Identifying a crystal with a specified elastic constant C44 among elemental crystals

Calculations with revPBE in SIESTA 5.4.2 were used to find which of 14 elemental crystals has an elastic constant C44 of 66.92 GPa, within 5.00 GPa. We calculated one candidate at a time. Previous calculations give the mean nearest-neighbour distance of all candidates. They are summarised in the table that follows.

| candidate | structure | mean nearest-neighbour distance (Å) |
|---|---|---|
| Hg | I4/mmm | 3.1729 |
| Ti | fcc | 2.9317 |
| Sn | I4/mmm | 3.3903 |
| Al | hcp | 2.8365 |
| V | bcc | 2.6157 |
| Sr | bcc | 4.0965 |
| Pt | fcc | 2.8158 |
| Si | P6_3/mmc | 2.3801 |
| Mg | hcp | 3.1890 |
| Pd | fcc | 2.8003 |
| Ni | fcc | 2.5073 |
| C | P6_3/mmc | 1.5539 |
| Ba | bcc | 4.2280 |
| W | bcc | 2.7714 |

Among elemental crystals, a larger mean nearest-neighbour distance mostly goes with a lower elastic constant C44, according to earlier results. We use this to guide the search.

The first calculation, for Hg, gave 1.04 GPa.

Since the value was below the target, we chose a crystal with a smaller mean nearest-neighbour distance. The choice was W, at 2.7714 Å, which gave 139.26 GPa.

From the last two results, a linear estimate puts the target at a mean nearest-neighbour distance of roughly 2.9815 Å. Among those left, Ti is nearest with 2.9317 Å. It yielded 60.47 GPa.

To raise the result, the next candidate needed a smaller mean nearest-neighbour distance. Al, with 2.8365 Å, gave 13.76 GPa.

The value for Al moved away from the target, which the rule of thumb did not predict. Other factors besides the mean nearest-neighbour distance are involved. With the result below the target, we turned to Pd, whose mean nearest-neighbour distance of 2.8003 Å is smaller. It yielded 63.67 GPa.

It is therefore the crystal that was looked for. The search required five runs.